The target is a Young's modulus of 210 GPa, within 6 GPa, among 10 crystals of space group Cm. Each candidate is calculated separately with MACE-MPA-0 in MACE. Earlier calculations supply the following values of volume per atom:

\begin{tabular}{lr}
\hline
candidate & volume per atom (Å³) \\
\hline
Al2Ga3Sb3As2 & 27.088 \\
Zr3Hf3N4O6 & 14.425 \\
Ti4Al3Si5 & 14.792 \\
Al3InSbAs3 & 26.161 \\
Zn3CdHg2Se6 & 27.057 \\
Ta4Nb2O15 & 13.370 \\
Zr2NbCN2 & 12.855 \\
Co5Cu & 11.074 \\
Al8In2As5P5 & 22.979 \\
AlGa2In3P6 & 23.701 \\
\hline
\end{tabular}

Among crystals of space group Cm, a larger volume per atom mostly goes with lower values of Young's modulus, according to earlier results. The search uses this.

The search starts with Zn3CdHg2Se6: 45 GPa. The value is too low, so Zr2NbCN2 is tried next for its smaller volume per atom of 12.855 Å³. It gives 239 GPa. Linear estimate from the last two results: a volume per atom of about 14.978 Å³. Next is Ti4Al3Si5, nearest at 14.792 Å³, giving 214 GPa. That meets the target of 210 GPa, and the search stops after three runs.